### Identifying a crystal with a specified Debye temperature among crystals that contain mercury

This section reports on a search among 13 crystals that contain mercury for one with a Debye temperature of 213 K, with a tolerance of 5 K. Each candidate is calculated in turn with MACE-MPA-0 in MACE 0.3.16.

The mean nearest-neighbour distance of each candidate is known from earlier calculations and is listed below.

<table>
<tr><th>candidate</th><th>mean nearest-neighbour distance (Å)</th></tr>
<tr><td>V2HgS4 (spinel)</td><td>2.462</td></tr>
<tr><td>Zn2CdHgS4 (P-42m)</td><td>2.427</td></tr>
<tr><td>MgCdHg2Te3S (Pm)</td><td>2.711</td></tr>
<tr><td>Hg3P2 (Ia-3)</td><td>2.573</td></tr>
<tr><td>MgHgGe2As4 (I-4)</td><td>2.528</td></tr>
<tr><td>HgSiPN (P3m1)</td><td>2.005</td></tr>
<tr><td>Hf2ZnHgO6 (R32)</td><td>2.056</td></tr>
<tr><td>ZnHg3Se4 (Cm)</td><td>2.604</td></tr>
<tr><td>HgSiBiN (P3m1)</td><td>2.130</td></tr>
<tr><td>Hf2ZnHgO6 (R3)</td><td>2.059</td></tr>
<tr><td>LuVHg (I4mm)</td><td>2.984</td></tr>
<tr><td>Zn3CdHg2S6 (Cm)</td><td>2.413</td></tr>
<tr><td>ZnCd2HgSe4 (Pm)</td><td>2.599</td></tr>
</table>

For crystals that contain mercury, a larger mean nearest-neighbour distance has mostly been accompanied by a lower Debye temperature in earlier results. This relation is used to direct the search. The search started from Hg3P2, for which the calculated Debye temperature is 106 K. The last result is too low, so a crystal with a smaller mean nearest-neighbour distance was taken next: HgSiBiN, with a mean nearest-neighbour distance of 2.130 Å. It gave 147 K. As the value is too low, the search moved to a smaller mean nearest-neighbour distance, taking HgSiPN (2.005 Å). The outcome was 266 K. The last two results, taken on a straight line, point to a mean nearest-neighbour distance of approximately 2.061 Å. This is best matched among the remaining crystals by Hf2ZnHgO6 (R3), with 2.059 Å. The result was 254 K. The search is complete, and it has not produced a match. Taking the results to date and the guiding rule into account, the mean nearest-neighbour distance of the wanted crystal should be between 2.059 Å and 2.130 Å. The untried candidates do not include any with a value in that interval. The closest result obtained was 254 K, for Hf2ZnHgO6 (R3).